We calculate the ionisation energy of 9 films that contain silicon one by one with PBEsol in GPAW until one reaches 6.402 eV within 0.100 eV. The following table collects the band gap of the candidates from earlier calculations.

| candidate | crystal structure | film | band gap (eV) |
|---|---|---|---|
| ZrSiO4(001) | I4_1/a | 5.2 Å | 4.2 |
| Si2CSO(010) | Cc | 12.3 Å | 2.0 |
| Mg2Si(110) | antifluorite | 4.5 Å | 0.5 |
| TiSiO4(010) | Cmmm | 12.6 Å | 1.1 |
| Si4AsN3O2(110) | – | 9 Å, As at the surface | 0.9 |
| Si4Br(0001) | – | 13 Å, H-capped, Br at the surface | 0.5 |
| SiGe4Sn(010) | Imm2 | 6.2 Å, H-capped | 1.0 |
| ZnSiO3(11-20) | R3m | 9.4 Å | 2.6 |
| TiSi3C4(11-20) | P3m1 | 6.3 Å | 1.0 |

For films that contain silicon, earlier results show that the ionisation energy mostly rises with the band gap, with a larger band gap giving a higher ionisation energy. This steers the search.

First we calculate Si4Br(0001) and obtain 5.089 eV.

To bring the value up, we take Si2CSO(010), a crystal with a larger band gap of 2.0 eV. The result is 6.108 eV.

A linear estimate from the last two results suggests a band gap of roughly 2.4 eV. The closest remaining candidate is ZnSiO3(11-20), with 2.6 eV, whose calculation yielded 6.721 eV.

This report ends the search with no match. The results and the search rule narrow the band gap of the wanted crystal to a range from 2.0 eV to 2.6 eV. The candidates we have not yet tried all lie outside that range. Of the results we have, Si2CSO(010)'s 6.108 eV comes closest.